**Search for a specific surface energy among films with (11-20) faces**

Which of the 16 films with (11-20) faces has a surface energy within 0.100 J/m² of 3.726 J/m²? I calculated the candidates in turn with PBEsol, using GPAW.

Listed here is the mean nearest-neighbour distance of each candidate, as obtained in earlier calculations.

\begin{tabular}{lrrr}
\hline
candidate & crystal structure & film & mean nearest-neighbour distance (Å) \\
\hline
NaS(11-20) & P6\_3/mmc & 11.1 Å & 2.4656 \\
LuYO3(11-20) & P6\_3/mmc & 5.5 Å & 2.1225 \\
MoC(11-20) & WC type & 5.8 Å & 2.0775 \\
GeSnTeSe(11-20) & R3m & 8.4 Å & 2.6793 \\
LiSn2As2(11-20) & R-3m & 8.0 Å & 2.6638 \\
AlGaInAs3(11-20) & P3m1 & 10.3 Å & 2.4774 \\
RbKCl2(11-20) & R-3m & 4.5 Å & 2.9888 \\
InTlS2(11-20) & P6\_3/mmc & 7.7 Å & 2.6536 \\
MgGeSe3(11-20) & R3c & 6.6 Å & 2.3788 \\
In2AsP(11-20) & R3m & 10.6 Å & 2.5513 \\
Co2NiSi6(11-20) & P-3m1 & 3.8 Å & 2.2800 \\
ZnCdSeS(11-20) & P3m1 & 8.0 Å & 2.3749 \\
TiNbC2(11-20) & R-3m & 7.7 Å & 2.1089 \\
TaInSe2(11-20) & P-6m2 & 6.8 Å & 2.6181 \\
GaCu2Bi(11-20) & P-6m2 & 4.1 Å & 2.4447 \\
SrAlGa(11-20) & P-6m2 & 4.4 Å & 2.7155 \\
\hline
\end{tabular}

For films with (11-20) faces, previous results indicate that the mean nearest-neighbour distance and the surface energy tend to move in opposite directions: where the mean nearest-neighbour distance is larger, the surface energy is mostly lower. This informs the order of candidates. The first candidate is AlGaInAs3(11-20), with a calculated surface energy of 0.638 J/m². Since the result is below the target, I chose a crystal with a smaller mean nearest-neighbour distance, namely MoC(11-20) (2.0775 Å), which gave 3.737 J/m². That matches the target of 3.726 J/m², so this crystal is the one looked for.